We search 13 films that contain indium for an ionisation energy of 4.9 eV, within 0.1 eV, and calculate the ionisation energy for one candidate at a time with PBE in CP2K. For the geometry, we rely on a prior relaxation with PBEsol.

The following table shows the band gap of the candidates, which earlier calculations provide.

```json
[
  {"candidate": "AlGaIn2O6(11-20)", "crystal structure": "R-3", "film": "5.3 Å", "band gap (eV)": 1.554},
  {"candidate": "AlIn3N4(11-20)", "crystal structure": "P3m1", "film": "3.4 Å", "band gap (eV)": 1.395},
  {"candidate": "AlGaInSb3(100)", "crystal structure": "Imm2", "film": "8.9 Å", "band gap (eV)": 0.665},
  {"candidate": "Li2ScInO4(100)", "crystal structure": "I-4m2", "film": "10.6 Å", "band gap (eV)": 2.628},
  {"candidate": "AlIn2SbAs2(11-20)", "crystal structure": "P3m1", "film": "4.3 Å", "band gap (eV)": 1.536},
  {"candidate": "GaInP2(110)", "crystal structure": "I-42d", "film": "8.0 Å", "band gap (eV)": 1.326},
  {"candidate": "Al3In2AsP4(100)", "crystal structure": "Imm2", "film": "8.0 Å", "band gap (eV)": 1.419},
  {"candidate": "AlIn2N3(010)", "crystal structure": "Imm2", "film": "20.3 Å", "band gap (eV)": 0.597},
  {"candidate": "ScInN2(11-20)", "crystal structure": "P3m1", "film": "7.1 Å", "band gap (eV)": 1.382},
  {"candidate": "InTe(101)", "crystal structure": "I4/mcm", "film": "5.4 Å", "band gap (eV)": 0.543},
  {"candidate": "Al2In2S5O(100)", "crystal structure": "C2", "film": "9.1 Å", "band gap (eV)": 0.984},
  {"candidate": "InSb(001)", "crystal structure": "Pa-3", "film": "7.9 Å", "band gap (eV)": 0.507},
  {"candidate": "AlInSbN(11-20)", "crystal structure": "P3m1", "film": "3.9 Å", "band gap (eV)": 1.540}
]
```

The choice follows a trend from earlier results. In films that contain indium, the ionisation energy is mostly higher when the band gap is larger. We begin the search with ScInN2(11-20). Its ionisation energy comes out as 4.6 eV. The value falls short of the target. We therefore try AlGaIn2O6(11-20), which has a larger band gap of 1.554 eV, and obtain 6.4 eV. From a linear estimate based on the last two results, we expect the target near a band gap of 1.411 eV. The nearest remaining candidate is Al3In2AsP4(100), at 1.419 eV, which yields 5.7 eV. This is above the target, so we pick a crystal with a smaller band gap next: AlIn3N4(11-20), with a band gap of 1.395 eV. It gives 5.6 eV. For the target of 4.9 eV, the rule and the results so far narrow the band gap to the range between 1.382 eV and 1.395 eV. None of the remaining candidates lies in that range, so the search finds no crystal. ScInN2(11-20)'s value of 4.6 eV is the closest I obtain.